**Setting the density of Ga5As2P3 (R3m) by biaxial strain in the (0001) plane**

At which biaxial strain in the (0001) plane does the density of Ga5As2P3 (R3m) reach 4.378 g/cm³, within 0.010 g/cm³? Calculations with GFN1-xTB in tblite are used to find out. The available settings are limited to -2.25, -1.5, -0.75 and 0 %.

We start at 0 %, which gives 4.260 g/cm³. -1.5 % comes next, because the value is too low and stretching a crystal usually lowers its density. This run gives 4.355 g/cm³. Still not far enough, although the direction was right. At -2.25 %, the result is 4.404 g/cm³. The search ends without a match. The target of 4.378 g/cm³ falls between the results for the neighbouring settings -2.25 % and -1.5 %, and both miss the tolerance. -1.5 % comes closest with 4.355 g/cm³. Interpolating linearly puts the target at roughly -1.85 %.